The question was at which biaxial strain in the (11-20) plane the volume per atom of Y2ScInN4 (R3m) would reach 13.31 Å³, within 0.04 Å³, and we answered it with PBEsol calculations in VASP 6.6.1. Only the settings -2.4, -1.2, 0, +1.2 and +2.4 % are admissible for the calculations.

Our first try was at 0 %, which came out at 13.07 Å³. Since stretching a crystal usually gives it more volume, and our value was too low, we went to +2.4 % next. It came out at 13.53 Å³. Joining the last two results with a straight line pointed to about +1.3 % for the target. The run at +1.2 %, the nearest available setting, gave 13.29 Å³. That landed within the tolerance, which ended the search.